The aim is to find which of 8 crystals of space group P-62m has a band gap of 0.285 eV, within 0.030 eV, calculating one candidate at a time with GFN1-xTB in tblite.

The mean atomic mass is already known for each candidate and is listed below.

| candidate | mean atomic mass (u) |
|---|---|
| B6SbN5 | 21.39 |
| TiO | 31.93 |
| B6P5N | 19.48 |
| ScB5P6 | 23.74 |
| B6PN5 | 13.82 |
| InB5P6 | 29.56 |
| B6AsN5 | 17.48 |
| Ge5C | 62.53 |

Guiding the choice is a rule from earlier results for crystals of space group P-62m: as mean atomic mass rises, band gap mostly falls.

A first calculation on InB5P6 yields 0.000 eV.

Too low. Next is B6P5N, whose mean atomic mass of 19.48 u is lower, with a result of 0.488 eV.

From the last two results, a straight line points to a mean atomic mass of about 23.67 u. Closest to that is ScB5P6, with 23.74 u, which gives 0.000 eV.

Joining the last two results by a straight line gives a mean atomic mass of about 21.25 u. B6SbN5, with 21.39 u, is nearest among those left and yields 0.273 eV.

With this result the crystal that was looked for has been found.